The lattice parameter c of Ga4InAs5 (I-4) is to be brought to 5.704 Å, within 0.010 Å, by choice of the share of As replaced by P. Runs at several settings are calculated with PBEsol in VASP. Only the settings 0, 20, 60, 80 and 100 % can be used for the runs.

The search is started at 0 %, where 5.748 Å results. Too high a value was returned by the first run, made at an extreme setting. This left settings on a single side, of which 60 % was taken next. It gave 5.615 Å. About 20 % is obtained as a linear estimate from the last two runs. 20 % is the nearest setting available, and 5.700 Å is found there. With this, the target of 5.704 Å is met within the tolerance, and the search is ended.